We sought the biaxial strain in the (010) plane at which the minimum direct gap of HfTi3O8 (Cmmm) reaches 1.913 eV, within 0.010 eV, using PBE calculations in VASP. Runs can be carried out only at 0, +1.5, +3 and +4.5 %, with no intermediate settings.

The search starts at +4.5 % with a result of 1.845 eV. With the first run placed at one end of the range of settings and its result too low, all remaining candidates lie on a single side. Among them, +1.5 % comes next, and it gives 1.984 eV.

From a straight line through the last two points, the target should lie at roughly +3.0 %. The run at +3 %, the nearest setting available, yields 1.917 eV. The value is within the tolerance, which ends the search.